## Finding the share of In replaced by Y that gives NaInS2 (R-3m) a target density

The target here is a density of 4.0 g/cm³ for NaInS2 (R-3m), accepted within 0.1 g/cm³. Runs at different values of the share of In replaced by Y are calculated with PBEsol in VASP until one meets it. No run can be made at settings other than 0, 33.3, 66.7 and 100 %.

The starting point is 66.7 %, and the result there is 3.5 g/cm³.
This is below the target, and a single run does not show which way to move, so a second run is made at 33.3 %. It gives 3.8 g/cm³.
A straight line through the last two runs reaches the target at about 11 %. The nearest available setting is 0 %, which gives 4.0 g/cm³.
With this result inside the tolerance, the workflow stops, having used three runs in total.

For reference, the following table gives each run in sequence, as it was performed.

```
share replaced (%)  density (g/cm³)
66.7                            3.5
33.3                            3.8
0                               4.0
```